Target: a density of 5.33 g/cm³ (tolerance 0.01 g/cm³) for SiGeO4 (P-42_1m), adjusted through the biaxial strain in the (100) plane. Method: PBEsol, VASP. Calculations are available only at -1.6, -0.8, 0, +0.8 and +1.6 %.

A first run was made at 0 %. It gives 5.29 g/cm³. The value obtained so far is too low, and stretching a crystal usually lowers its density. The search therefore moved to -1.6 %, where the result is 5.37 g/cm³.

A linear estimate based on the last two runs gives about -0.80 %. Of the available settings, -0.8 % is closest. It yields 5.33 g/cm³. The result agrees with the target of 5.33 g/cm³ within the tolerance, so no further runs were made.